Ga2In2Te3Se (Fmm2): adjusting biaxial strain in the (100) plane to reach a set strain normal to the plane

The question was at which biaxial strain in the (100) plane the strain normal to the plane of Ga2In2Te3Se (Fmm2) reaches -1.21 %, within 0.10 %. We answered it with MACE-MPA-0 calculations in MACE. Only the settings -3, -1.5, +1.5 and +3 % were available for the runs.

A first run was made at +1.5 % and gave -0.63 %. Because a crystal that is stretched in a plane usually gets thinner across it and the last result was too high, the next setting followed directly: +3 %. Its run gave -1.15 %. This was within the tolerance, so the search ended after two runs.